Calculations with SevenNet-l3i5 in SevenNet are used to find out at which biaxial strain in the (001) plane the density of In2AsP (Pm) equals 4.950 g/cm³, to within 0.007 g/cm³. Only the settings -0.5, 0, +0.5 and +1 % can be computed.

The search starts at +1 %, where the result is 4.902 g/cm³. The next setting follows from the fact that stretching a crystal usually lowers its density. Since the value so far is too low, the run is made at +0.5 %, and the result is 4.936 g/cm³. The last step went the right way but not far enough, so the next run is at 0 %, further on. It gives 4.970 g/cm³. The search ends without a setting inside the tolerance. Between 0 % and +0.5 %, two adjacent settings, the result passes through 4.950 g/cm³, yet neither run is close enough. The nearer one is +0.5 %, giving 4.936 g/cm³, and a linear estimate puts the target at roughly +0.29 %.